# Tuning Cs2SnPbCl6 (P4/mmm) to a target mean nearest-neighbour distance by way of the biaxial strain in the (001) plane

For Cs2SnPbCl6 (P4/mmm), the biaxial strain in the (001) plane is varied until the mean nearest-neighbour distance is 3.000 Å within 0.003 Å. Each run is a PET-MAD-S 1.6+D3(BJ) calculation in UPET. Possible settings: -2, -1, 0, +1 and +2 % only.

Starting at +2 %: 3.034 Å. Current result too high, and stretching a crystal usually moves its atoms apart, so the search moves to +1 %. Result: 3.024 Å. The last two runs give a linear estimate of about −1.4 %. Nearest available: −1 %, with 2.998 Å. Close enough to 3.000 Å, and the search stops here.